The question is at which pressure the lattice parameter a of MgO (rock salt) reaches 4.175 Å, within 0.005 Å, and PBEsol calculations in Quantum ESPRESSO 7.5 are used to find it. Keep in mind that the available settings are limited to 0, 3, 6 and 12 GPa.

The search begins at 0 GPa, which gives 4.211 Å. At this point the result is too high. We know that pressure usually shortens the lattice parameters, so the search moves to 6 GPa, and that run gives 4.162 Å. A linear estimate from the last two results points to roughly 4.4 GPa. Running at 3 GPa, the nearest setting to that, gives 4.185 Å. Since 3 GPa and 6 GPa are neighbours and their results fall on either side of 4.175 Å, there is no setting left between them to try. Neither is within the tolerance, so the best we can report is 3 GPa with 4.185 Å, along with a linear estimate of about 4.3 GPa for where the target would be reached.